This search covers 11 bismuth-doped crystals. The aim is a substitution energy of 1.356 eV, within 0.040 eV, calculated with PBEsol in the unnamed plane-wave code, one crystal after another. The changes in volume per atom of the candidates come from earlier calculations and are listed below.

| candidate | crystal structure | defect | change in volume (%) |
|---|---|---|---|
| PdPtSiGe | P2_1/m | Bi-doped, cell of 32 atoms | 2.789 |
| SiSn | R3m | Bi-doped, cell of 32 atoms | 0.725 |
| ZnCuAgSnSe4 | I-4 | Bi-doped, cell of 32 atoms | 1.083 |
| Sn2PbSe2S | P3m1 | Bi-doped, cell of 24 atoms | 0.606 |
| HgSe | zinc blende | Bi-doped, cell of 32 atoms | 1.513 |
| Hf3N4 | I-43d | Bi-doped, cell of 28 atoms | 2.954 |
| CuAgHgSnS4 | I-4 | Bi-doped, cell of 32 atoms | 1.361 |
| Fe3Sn | P6_3/mmc | Bi-doped, cell of 24 atoms | 2.119 |
| CdCu2SiTe4 | I-42m | Bi-doped, cell of 32 atoms | 0.459 |
| Ga2CuAsSe2 | I-4m2 | Bi-doped, cell of 30 atoms | 2.136 |
| MnSnO3 | R3c | Bi-doped, cell of 40 atoms | 1.136 |

For bismuth-doped crystals, earlier results link a larger change in volume per atom to a higher substitution energy in most cases. That guides which candidate comes next.

Bi-doped Hf3N4 goes first, with a substitution energy of 7.881 eV. The result lies above the target. Next is Bi-doped CdCu2SiTe4, whose change in volume per atom is smaller (0.459 %), and it yields 1.173 eV. The linear estimate from the last two results points to a change in volume per atom near 0.527 %. The closest remaining candidate is Bi-doped Sn2PbSe2S, at 0.606 %. Result: 0.925 eV. Bi-doped Sn2PbSe2S breaks the expected trend and moves the value away from the target. We note that the change in volume per atom is not everything and continue. Since the value is too low, we try Bi-doped SiSn, which has a larger change in volume per atom (0.725 %). Result: 0.601 eV. Bi-doped SiSn goes the wrong way despite its change in volume per atom. The change in volume per atom alone does not decide the outcome, and the search goes on. We need a higher value and turn to Bi-doped MnSnO3, with a larger change in volume per atom of 1.136 %. It returns 1.332 eV. The result meets the target of 1.356 eV, so this crystal is the answer.